For MgZnO2 (Pm), the share of Zn replaced by Cd is sought that gives a volume per atom of 12.249 Å³, with a tolerance of 0.100 Å³. All runs use r2SCAN in VASP. The protocol allows calculations at 0, 33.3, 66.7 and 100 % and at no intermediate or further settings.

First setting: 100 %. Result: 14.025 Å³. The first run used an end setting of the range and its result was too high, so only settings on one side remain. The next is 33.3 %, which gives 12.527 Å³. The change was in the right sense but too small. A run further along, at 0 %, yields 11.828 Å³. The target of 12.249 Å³ falls between the results for 0 % and 33.3 %, which are neighbouring settings, and no available setting lies between them. Both results miss the tolerance. The better of the two is 33.3 %, with 12.527 Å³, and a straight-line estimate puts the target at about 20 %.